Identifying, among crystals that contain boron, a crystal with a given minimum direct gap

The question is which of 11 crystals that contain boron has a minimum direct gap of 0.6 eV, within 0.1 eV. The minimum direct gap is calculated with LDA in GPAW, one candidate at a time. All calculations start from geometries that had been relaxed with r2SCAN. The table below gives the known mean atomic mass of every candidate.

```
candidate	structure	mean atomic mass (u)
BP	zinc blende	21
GaB5As6	Pmm2	48
Ga2BAs2P	Imm2	55
B4PN3	Pm	15
AlBN2	Pca2_1	16
TlBS3	P2_1/c	62
AlGa2B3N6	Cm	24
In2BP3	I-4m2	56
GaB2As3	P3m1	53
BAs	R-3m	43
Sc3Al2BN6	Amm2	24
```

Earlier results for crystals that contain boron show that those with a higher mean atomic mass mostly have a smaller minimum direct gap, and this trend guided the choice. The first candidate is BP, whose minimum direct gap comes out as 3.4 eV. This is too high, so a crystal with a higher mean atomic mass is taken next: In2BP3, with a mean atomic mass of 56 u. It gives 0.3 eV. A linear estimate from the two latest results places the target near a mean atomic mass of 53 u. The nearest remaining crystal is GaB2As3 (53 u), which yields 0.6 eV. This crystal is therefore the one that was sought, and the search ended there.